Among 13 crystals of space group I-4m2, we want one whose mean nearest-neighbour distance comes to 2.04 Å, within 0.03 Å. Calculations run one candidate at a time with PET-OMat-S+D3(BJ) in UPET. Below is the mean atomic mass for all candidates, known before the search starts.

```
candidate   mean atomic mass (u)
AlIn4As5                    86.1
NbInO4                      45.3
ZnHg2Te3                   141.6
AlGa2P3                     43.2
Al2InP3                     43.6
AlIn2As2P                   72.9
Ga3In2Sb5                  104.8
GaIn2P3                     65.4
MnHg2S3                     92.0
Zn3TeSe2                    80.3
Al3In2As5                   68.5
In2CuAsTe2                 103.9
ZrTiO4                      33.8
```

In earlier results for crystals of space group I-4m2, the ones whose mean atomic mass is higher mostly have a mean nearest-neighbour distance that is larger, so the mean atomic mass is a useful guide here.

Our first calculation is for ZnHg2Te3 and gives 2.74 Å.

The result is too high, so the next mean atomic mass should be lower. NbInO4 has 45.3 u. It gives 2.03 Å.

That matches the target of 2.04 Å, and the search ends after two runs.